The aim was to find the pressure at which the lattice parameter c of Ge2Pb5C3 (P3m1) reached 19.3954 Å, within 0.0200 Å. This was determined by calculations with rev-vdW-DF2 in CP2K. No settings other than 0, 1.5, 3 and 4.5 GPa could be used for the runs.

The initial setting was 3 GPa, for which 19.5282 Å was obtained. The current value was too high, and because pressure usually shortens the lattice parameters, the search turned to the side this implied. At 4.5 GPa the result was 19.4055 Å. The value was within the tolerance, so the search concluded after two runs.